Task: among 11 crystals of three elements, find one with an effective hole mass of 1.82 mₑ, within 0.07 mₑ. The effective hole mass is calculated one candidate at a time with r2SCAN+D3(BJ) in the unnamed code. Geometries were taken from r2SCAN relaxations done before these calculations. The minimum direct gap of every candidate is known from earlier calculations and listed below.

```
candidate  structure  minimum direct gap (eV)
LaNbS4        I4_1/a                     1.58
Zn5Te4Se         R3m                     1.18
ZrGeO4        Pmn2_1                     2.66
LaNbSe4       I4_1/a                     1.07
LiNbO3           R3c                     4.07
HfGeO4        Pmn2_1                     2.82
Na3V6N11        P4bm                     1.39
CuAsS2          Pnma                     0.45
AlIn6As7          Cm                     0.37
Y2CdS4        spinel                     1.58
Al3InO6          R-3                     4.70
```

The choice rests on earlier results for crystals of three elements. There, the effective hole mass is mostly larger where the minimum direct gap is larger. The first candidate is Na3V6N11. Its effective hole mass comes out as 1.67 mₑ. To bring the value up, the next candidate has a larger minimum direct gap: LaNbS4 (1.58 eV). It returns 1.13 mₑ. The result for LaNbS4 moved away from the target, against the rule of thumb. Minimum direct gap is not all that counts. To bring the value up, the next candidate has a larger minimum direct gap: HfGeO4 (2.82 eV). It returns 1.80 mₑ. This is the crystal that was looked for.